This search finds the biaxial strain in the plane normal to [001] that brings the energy above the undeformed crystal of FeGe (P6/mmm) to 7.1 meV/atom, with a tolerance of 0.7 meV/atom. All runs were done with r2SCAN in the unnamed code. For this question, the choice is limited to -2.12, -1.5, -1.12 and −0.33 %, since those are the only settings at which runs are possible.

We start at −0.33 %. This gives 0.3 meV/atom. At this point the result is too low. It is known that the energy rises as the crystal is deformed further. Following that, the next run uses −1.12 %, and the value there is 3.7 meV/atom. The last step went the right way but not far enough. Going further, to −1.5 %, gives 6.7 meV/atom. This is acceptably close to the target of 7.1 meV/atom, so the search is complete.